### Exercise: screening crystals that contain oxygen for a chosen band gap

In this exercise I search 11 crystals that contain oxygen for a band gap of 3.84 eV, within 0.20 eV, calculating one candidate at a time with r2SCAN+D3(BJ)-ATM in the unnamed code. For each candidate, the formation energy is known from earlier work, and I collect the values in the following table.

```
candidate              formation energy (eV/atom)
Ta2O5 (Cmmm)                              -3.0779
LiBiTeO6 (Imma)                           -1.1092
LiAg3O2 (R-3m)                            -0.5784
Sr2TaAlO6 (Fm-3m)                         -3.4182
KLiTa2O6 (R3)                             -2.9015
MgZnO2 (Pmc2_1)                           -2.2718
Hf4C3O (R-3m)                             -1.5642
NbIrRu2O8 (Imm2)                          -1.5687
SiGeN2O (P2_1)                            -1.2683
Sr2ZnCu2S2O2 (I4/mmm)                     -1.7126
BiVO4 (I4_1/a)                            -2.1359
```

In earlier results for crystals that contain oxygen, the formation energy and the band gap mostly move in opposite directions: a higher formation energy usually means a smaller band gap. I let this guide the search.

1. I start with Hf4C3O. The calculation gives 0.00 eV.
2. Since the value is too low, I move to Sr2TaAlO6, whose formation energy is lower at -3.4182 eV/atom. The result is 4.19 eV.
3. I draw a straight line through the last two points and read off a formation energy of about -3.2633 eV/atom. Among those left, Ta2O5 (-3.0779 eV/atom) is nearest, and I get 2.69 eV.

At this point I have to report that the search found nothing. From the rule I followed and the results collected, the formation energy of the wanted crystal should lie between -3.4182 eV/atom and -3.0779 eV/atom. No candidate still on my list has a formation energy in that range. For comparison, the closest result was Sr2TaAlO6's, 4.19 eV.